Calculations with PBEsol in the unnamed code are used to determine the thickness of a film with (001) faces at which GeO2 (P4_12_12) has an electron affinity of 5.967 eV, within 0.006 eV. Runs can be carried out at 7.2, 10.8, 14.4 and 18 Å, and at no other settings.

At 10.8 Å, the initial calculation yields 5.925 eV.

Too low a value after one run leaves the direction open, so 18 Å is tried next and gives 5.983 eV.

The target lies between the results at 10.8 Å and 18 Å, so the next run is made at 14.4 Å, between the two. It gives 5.965 eV.

This lies within the tolerance, and the search ends.